The task is to find the biaxial strain in the (100) plane at which Ti2NbCN2 (Amm2) has a volume per atom of 10.070 Å³, within 0.020 Å³, using r2SCAN calculations in VASP 6.6.1. The calculations can only be run at a fixed set of settings: -1, -0.5, 0, +0.5 and +1 %.

The first run, at +0.5 %, gives 10.230 Å³.

It is well established that stretching a crystal usually gives it more volume. Given that the current value is too high, 0 % is the natural next choice, and it yields 10.148 Å³.

By a linear estimate from the last two runs, the target lies near -0.48 %. The run at -0.5 %, the nearest setting available, gives 10.065 Å³.

With that, the target of 10.070 Å³ is met within the tolerance after three runs.

The table below lists every run described above, in the order in which it was made.

| strain (%) | volume per atom (Å³) |
|---|---|
| 0.5 | 10.230 |
| 0 | 10.148 |
| -0.5 | 10.065 |